The task is to find the biaxial strain in the (001) plane that brings the Fermi velocity of Al2Mo (P4/mmm) to 4.09 ×10⁵ m/s within 0.02 ×10⁵ m/s. I use LDA in FLEUR for each run. The geometries come from a prior relaxation with PBE. Only the following settings can be computed: -1.5, -0.75, 0, +0.75 and +1.5 %.

A first run at 0 % yields 4.19 ×10⁵ m/s. The value is above the target. To learn which direction lowers it, I run a second point at +0.75 % and get 4.08 ×10⁵ m/s. The result lies within the tolerance, and I end the search. Interpolation between the runs places exactly 4.09 ×10⁵ m/s near +0.682 %.